## Finding the share of Sn replaced by Zr at which Si2GeSn3N8 (Pm) reaches a target band gap

We sought the share of Sn replaced by Zr at which the band gap of Si2GeSn3N8 (Pm) reaches 2.68 eV, within 0.02 eV, using HSE06@PBE calculations in GPAW 26.7.0. The crystal structures used here had previously been relaxed with PBEsol. Only the settings 0, 33.3, 66.7 and 100 % are accessible in the present set of runs.

The first run, at 0 %, gives 2.49 eV. 33.3 % was tried next, because the first run, made at the end of the range of settings, gave a value that was too low and left candidates on one side only. It gave 2.58 eV. A straight line through the last two runs reaches the target at about 70 %. The nearest available setting, 66.7 %, gives 2.68 eV. This lies within the tolerance, and the search for 2.68 eV ended after three runs.

A full record of the runs, kept in the order of execution, is given in the table below.

| share replaced (%) | band gap (eV) |
|---|---|
| 0 | 2.49 |
| 33.3 | 2.58 |
| 66.7 | 2.68 |